Which of these 13 crystals that contain nickel comes to a formation energy of 0.288 eV/atom, within 0.070 eV/atom? Each is calculated in turn with LDA using VASP. The candidates and their mean nearest-neighbour distances, as found in earlier calculations, are these:

```
candidate,structure,mean nearest-neighbour distance (Å)
Fe3CoNi8,P2/m,2.4243
ZrNi5,F-43m,2.4342
NiCu2Hg,P4/mmm,2.6075
Li6NiCl8,Fm-3m,2.4148
CoNiSi4,C2/m,2.2814
NiAg,WC type,2.6426
Co4Ni3Cu,Pmmm,2.3965
Ni3PtSi4,R3,2.3452
CsLuNiO3,Imm2,2.0373
FeCoNi2,Cm,2.4128
Al4CoNi3Si4,Cm,2.3175
NiPdGe2,Pmn2_1,2.3869
NiPdSn2,Pmn2_1,2.5642
```

Previous work on crystals that contain nickel shows that their mean nearest-neighbour distances and formation energies mostly increase together, which guides the selection.

1. The calculation for CsLuNiO3, the first candidate, gives −1.958 eV/atom.
2. Too low. The next candidate should have a larger mean nearest-neighbour distance, so we take NiPdSn2 (2.5642 Å). Its result is −0.393 eV/atom.
3. This is too low, so a crystal with a larger mean nearest-neighbour distance is next: NiAg, with 2.6426 Å. It gives 0.287 eV/atom.

This result lies within the tolerance, which identifies the crystal being searched for.